The task is to find, among 13 films that contain cobalt, a crystal with an ionisation energy of 4.05 eV, within 0.06 eV. The ionisation energy is computed for one candidate after another, using PBEsol in VASP. Before starting, we collect the mean nearest-neighbour distance of each candidate. These results come from earlier calculations and appear in the table below.

| candidate | crystal structure | film | mean nearest-neighbour distance (Å) |
|---|---|---|---|
| CoPtSeO(11-20) | R3m | 6.1 Å | 1.973 |
| Li2FeCoO4(010) | C2/m | 5.6 Å | 1.904 |
| TiCoBi(110) | half-Heusler | 4.2 Å | 2.295 |
| CoIrSi2(100) | P2_1 | 4.6 Å | 2.326 |
| Ta2CoO6(001) | P4_2/mnm | 4.5 Å | 1.848 |
| Y2CoAgSb2(11-20) | R3m | 4.6 Å | 2.589 |
| CoAgO2(11-20) | R-3m | 5.7 Å | 1.891 |
| CdCoF4(010) | Cmmm | 6.9 Å | 2.067 |
| NbCoPb(110) | half-Heusler | 10.6 Å | 2.496 |
| LiCo2AgO4(010) | C2/m | 5.7 Å | 1.892 |
| YCoO3(11-20) | R-3c | 5.3 Å | 1.932 |
| ZrCoBi(110) | half-Heusler | 10.9 Å | 2.564 |
| CoNiB2(110) | Amm2 | 4.1 Å | 1.886 |

For films that contain cobalt, earlier results link the mean nearest-neighbour distance to the ionisation energy. A larger mean nearest-neighbour distance mostly comes with a lower ionisation energy. The search follows this trend.

1. A first calculation for Y2CoAgSb2(11-20) yields an ionisation energy of 3.54 eV.
2. This is too low. So we choose a crystal with a smaller mean nearest-neighbour distance: NbCoPb(110), with 2.496 Å. It gives 4.32 eV.
3. The linear estimate gives a mean nearest-neighbour distance of 2.528 Å. The best match left is ZrCoBi(110), at 2.564 Å. The calculation gives 4.06 eV.

This lies within the tolerance. The search therefore stops at this crystal.